Calculations with r2SCAN in GPAW were used to determine the pressure for which NiAs (NiAs type) reaches a Fermi velocity of 5.869 ×10⁵ m/s, within 0.020 ×10⁵ m/s. Each structure was first relaxed with PBE, and these calculations started from the result. The available runs are restricted to 0, 2.5, 5 and 10 GPa, and intermediate settings were not computed.

We started at 0 GPa, which gives 5.658 ×10⁵ m/s. With the first run at an extreme setting giving too low a value, there was only one way to go, and 5 GPa was run next, giving 5.880 ×10⁵ m/s.

The result falls within the tolerance, so no further runs are needed. In total the search took two runs. Between the runs, an interpolation places the exact value of 5.869 ×10⁵ m/s at roughly 4.75 GPa.